The task is to find, among 11 films with (101) faces, one with an ionisation energy of 4.693 eV within 0.100 eV. The ionisation energy is calculated with r2SCAN in VASP, candidate by candidate.

Known mean nearest-neighbour distance of the candidates, from earlier calculations:

\begin{tabular}{lrrr}
\hline
candidate & crystal structure & film & mean nearest-neighbour distance (Å) \\
\hline
CaWO4(101) & I4\_1/a & 4.7 Å & 1.86 \\
RbInTe2(101) & I4/mcm & 5.6 Å & 3.05 \\
GeO2(101) & rutile & 9.7 Å & 1.81 \\
Hf2N2O(101) & I4/mmm & 3.7 Å & 1.98 \\
ZrGeO4(101) & I4\_1/a & 13.3 Å & 1.82 \\
Bi2SeO2(101) & I4/mmm & 7.4 Å & 2.30 \\
Na4SeS(101) & P4/mmm & 3.8 Å & 2.81 \\
ZnGa2S4(101) & I-42m & 14.0 Å & 2.25 \\
SnO2(101) & rutile & 8.0 Å & 2.03 \\
Cu2HgI4(101) & I-42m & 10.8 Å & 2.58 \\
NaMgSb(101) & P4/nmm & 11.8 Å & 2.94 \\
\hline
\end{tabular}

For films with (101) faces, earlier results link a larger mean nearest-neighbour distance mostly to a lower ionisation energy. The next candidate is chosen accordingly.

The first calculation, for ZnGa2S4(101), gives 6.584 eV. Above target. The next candidate, NaMgSb(101), has a larger mean nearest-neighbour distance of 2.94 Å and gives 4.863 eV. A linear estimate from the last two results places the target near a mean nearest-neighbour distance of 3.01 Å. The closest remaining candidate is RbInTe2(101), at 3.05 Å, which gives 4.699 eV. The target of 4.693 eV is met, and the search ends with this crystal.